Which of 10 crystals that contain niobium has a volume per atom of 26.50 Å³, within 0.60 Å³? The volume per atom is calculated with PBE in VASP, one candidate at a time.

Each candidate's mean atomic mass is known beforehand and shown in the table below.

```
candidate,mean atomic mass (u)
YNbN2 (P-3m1),52.46
SmNb (rock salt),121.63
NbSe2I (P6/mmm),94.44
ZrNb2N3 (P3m1),53.18
KNbAl4 (F-43m),39.99
NbSiO4 (Amm2),30.83
NbC2 (C2/c),38.98
Zr2NbTe4 (P-4m2),112.25
KNbO2 (P-3m1),41.00
NbNO3 (R-3c),30.98
```

For crystals that contain niobium, earlier results indicate that the volume per atom is mostly larger where the mean atomic mass is higher, which informs the choice of candidate. Starting with NbC2, the volume per atom comes out as 13.98 Å³. Since the result is too low, Zr2NbTe4 is chosen for its higher mean atomic mass (112.25 u). It gives 26.04 Å³. The search is complete, since this crystal's result is within the tolerance.